At which pressure does GaCuO2 (R-3m) have a band gap of 0.99 eV, within 0.01 eV? To be answered by PBEsol calculations in ABINIT. Runs are available only at 0, 2.5, 5 and 10 GPa.

Run 1, at 0 GPa: 0.90 eV. Result of the first run is below the target. That run already sat at the limit of the range, so the search can only move one way. 5 GPa gives 1.03 eV.

A line through the last two results gives about 3.5 GPa. Nearest setting is 2.5 GPa, result 0.97 eV. Neither 2.5 GPa nor 5 GPa gives a value within tolerance, although the target of 0.99 eV lies between the two results and no setting exists between them. 2.5 GPa is nearer, at 0.97 eV. Interpolated setting for the target: about 3.3 GPa.